The aim is a crystal among 13 crystals that contain cadmium whose transverse speed of sound is 1.36 km/s, within 0.04 km/s. The transverse speed of sound is obtained with PBEsol in VASP for one candidate after another.

The table lists the mean nearest-neighbour distance of each candidate from earlier calculations.

```
candidate              mean nearest-neighbour distance (Å)
Cd3HgTe2Se2 (P3m1)                                    2.69
Zr2CdHgS6 (R32)                                       2.49
CdPb3Se4 (Pm-3m)                                      3.00
Cs2CdS2O6 (R-3m)                                      1.90
Zn2CdSeS2 (I-4m2)                                     2.39
ZrCdO3 (R32)                                          2.12
ZnCd2HgS4 (P-4m2)                                     2.46
CdSiSbAs (I2_12_12_1)                                 2.51
CdCu (P4/mmm)                                         2.72
Cd3Au (Cu3Au type)                                    3.00
ScCdPS (R3m)                                          2.48
CdPtPb (half-Heusler)                                 2.82
BaCd2Sb2 (P-3m1)                                      3.00
```

For crystals that contain cadmium, earlier results link the mean nearest-neighbour distance to the transverse speed of sound: where the mean nearest-neighbour distance is larger, the transverse speed of sound is mostly lower. The choice of candidates follows this.

1. First, ScCdPS is calculated: 1.79 km/s.
2. Too high, so the search moves to a larger mean nearest-neighbour distance. CdPtPb, with 2.82 Å, gives 1.33 km/s.

This crystal satisfies the target, and no further candidates are needed.